This section searches 11 crystals of space group Pm that contain nitrogen for a minimum direct gap of 0.636 eV, with a tolerance of 0.100 eV. We compute the minimum direct gap of one candidate after another with r2SCAN+rVV10 in VASP. The crystal structures used here come from an earlier relaxation with PBE.

Each candidate comes with a known mean atomic mass, listed here.

```
candidate,mean atomic mass (u)
YScAl2N4,30.5
Hf2GeN4,69.4
YAlGa2N4,38.9
ScAl2GaN4,28.1
GeSn5N8,55.6
GaAl3N4,25.8
GeSn2N4,52.3
Si2GeN4,26.4
Si4GeSnN8,29.7
ScAl2InN4,33.7
ScAlGa2N4,33.4
```

The choice of the next candidate follows a trend seen in earlier results for crystals of space group Pm that contain nitrogen: a higher mean atomic mass mostly comes with a smaller minimum direct gap. The search starts with ScAl2InN4. Its minimum direct gap is 2.648 eV. Since the result exceeds the target, the next candidate has a higher mean atomic mass. We take GeSn5N8 (55.6 u) and find 0.461 eV. Drawing a straight line through the two latest results, we expect the target at a mean atomic mass of roughly 53.8 u. GeSn2N4, with 52.3 u, lies nearest among the rest. It yields 0.673 eV. This is the crystal the search looks for, and the search ends after three runs.